### Searching crystals that contain platinum for a target bulk modulus

The task is to identify which of 10 crystals that contain platinum reaches a bulk modulus of 163.6 GPa within 3.0 GPa. Calculations with PET-OMat-S in UPET 0.3.1 treat one candidate at a time. The following table reports the volume per atom of each candidate from earlier calculations.

```
candidate    structure  volume per atom (Å³)
FeCoNiPt          P2/m                 12.47
AgAu2Pd2Pt        Amm2                 16.57
Mn2Zn4FePt        Pmmm                 13.83
ThPt2Ge2        P4/nmm                 19.38
FeCo6Pt          Fm-3m                 11.71
Fe2CoPt5        I4/mmm                 14.34
MnNiPdPt          Pmmm                 13.88
Fe3Ni5PdPt3         Pm                 12.83
Mn3PtIrMo3          Pm                 13.64
NiPtAs4         P2_1/c                 17.40
```

Within crystals that contain platinum, earlier results link a larger volume per atom to a smaller value of bulk modulus in most cases. The candidates are chosen accordingly.

1. The search starts with FeCoNiPt, whose bulk modulus comes out as 193.4 GPa.
2. Too high a value calls for a larger volume per atom, so Fe2CoPt5 (14.34 Å³) follows. It gives 180.3 GPa.
3. A linear estimate from the last two results puts the target near a volume per atom of 16.72 Å³. The nearest remaining candidate is AgAu2Pd2Pt (16.57 Å³), which yields 151.3 GPa.

After three runs, the search is closed without a result. The rule used to guide it, combined with the values found, requires a volume per atom between 14.34 Å³ and 16.57 Å³, and none of the candidates not yet tried lies in that range. Of the crystals computed, AgAu2Pd2Pt came closest, with 151.3 GPa.